The aim is to find the biaxial strain in its plane at which InSbTeSe2 (single layer) has a minimum direct gap of 0.686 eV to within 0.006 eV. Each run is a GLLB-SC calculation in GPAW. Before these calculations, the structures were relaxed with PBEsol. Calculations are available only at 0, +0.5, +1 and +2 %.

At 0 %, the first calculation yields 0.557 eV. Too low a value from the first run, made at the outermost setting, leaves one side to search. Running +0.5 % next yields 0.589 eV. A straight line through the last two runs reaches the target at about +2.02 %. The nearest available setting is +2 %, which gives 0.683 eV. That matches the target of 0.686 eV within the tolerance, and the search stops here.